The minimum direct gap of 10 crystals of space group I-4 that contain tellurium is calculated one candidate at a time, with HSE06@PBE in GPAW, until one comes within 0.04 eV of 2.40 eV. The crystal structures were relaxed beforehand with PBEsol, a different method from the one used for these values. The following table gives the known mean atomic mass of every candidate.

```
candidate   mean atomic mass (u)
Mg5Te4Se                    71.1
Ga2CdTe4                   108.9
ZnAl2Te4                    90.0
Ga2HgTe4                   121.5
ZnGa2Te4                   102.2
GaInAg2Te4                 113.8
NaLiGa2Te4                  85.0
Zn2CdHgTe4                 119.3
ZnIn2Te4                   115.1
Zn5Te4Se                    91.6
```

For crystals of space group I-4 that contain tellurium, a higher mean atomic mass has in earlier results usually been accompanied by a smaller minimum direct gap. The next candidate was selected accordingly. The first candidate is ZnIn2Te4, with a calculated minimum direct gap of 1.58 eV. The value falls short of the target. The next candidate therefore has a lower mean atomic mass: Zn5Te4Se, at 91.6 u, which gives 2.15 eV. The straight line through the two latest results indicates a mean atomic mass of about 81.3 u. Among those left, NaLiGa2Te4, at 85.0 u, is nearest. It yields 2.38 eV. This crystal is therefore the one sought.